Aim: find the biaxial strain in the (010) plane at which ZrTi2NbSi6Ge2 (C222) has a strain normal to the plane of -0.301 %, within 0.060 %. Method: r2SCAN, run in the unnamed plane-wave code. No setting other than -1.6, -0.8, +0.8 and +1.6 % can be run.

At +1.6 %, the first calculation gives -0.526 %. The value so far is too low. Since a crystal that is stretched in a plane usually gets thinner across it, the next setting is +0.8 %, on the side this points to. It gives -0.280 %.

The result is within the tolerance. The search is complete after two runs. An interpolation between the runs gives about +0.868 % for exactly -0.301 %.